# Minimum direct gap as the selection criterion among crystals that contain silicon

This search looked for a minimum direct gap of 0.633 eV, within 0.100 eV, among 12 crystals that contain silicon. The minimum direct gap was computed candidate by candidate with PBE in CP2K 2026.2. All structures were taken from prior relaxations with LDA. Each candidate's mean atomic mass was available in advance and is tabulated here.

```
candidate,structure,mean atomic mass (u)
MgIn2SiO6,I4/m,38
Si5SnC6,P3m1,28
TiSiO4,Cmmm,23
SiGeSn2O8,Cmm2,39
In2CdSiO6,I4/m,47
ZrSiGe2O8,Cmm2,33
SiGe4,C2/m,64
Os4Si3Ge,R3,115
Si3SnO8,P3m1,28
Si2GeO6,C222,25
SiGe2SnO8,Cmm2,35
TiSi2O6,C222,22
```

Earlier data on crystals that contain silicon linked a higher mean atomic mass with a smaller minimum direct gap in most cases. This relation, limited to crystals that contain silicon, directed the search.

The first calculation, for Si5SnC6, returned 2.421 eV. The result lay above the target. The next candidate, SiGe4, had a higher mean atomic mass (64 u) and gave 0.811 eV. Too high. A higher mean atomic mass was sought, and Os4Si3Ge, at 115 u, gave 0.573 eV. It matched 0.633 eV within the tolerance, which identified it as the crystal looked for. The search took three runs.